The goal here is to find, among 8 crystals that contain indium, a crystal with a band gap of 0.48 eV, within 0.01 eV. Each candidate is calculated separately with PBEsol in VASP.

Earlier calculations give the volume per atom for every candidate, as shown in the following table.

| candidate | structure | volume per atom (Å³) |
|---|---|---|
| Ga2InB2As5 | I-4m2 | 19.7 |
| In2O3 | Pnma | 11.9 |
| GaIn3Sb3As | Cm | 31.4 |
| In3Cu3Sn2 | Pmm2 | 20.4 |
| Ga2In3As5 | Imm2 | 25.9 |
| LiIn3As2Se2 | P-4m2 | 27.0 |
| GaInCd4Ag2Se8 | Amm2 | 27.0 |
| YSc2In2N5 | Amm2 | 12.5 |

We can narrow the search with a trend seen in earlier results for crystals that contain indium: those with a larger volume per atom mostly have a smaller band gap. The first candidate is GaIn3Sb3As, with a band gap of 0.00 eV. Too low. The next choice is YSc2In2N5, with a smaller volume per atom of 12.5 Å³, and it yields 0.48 eV. With a result this close to 0.48 eV, this crystal is the answer, found after two runs.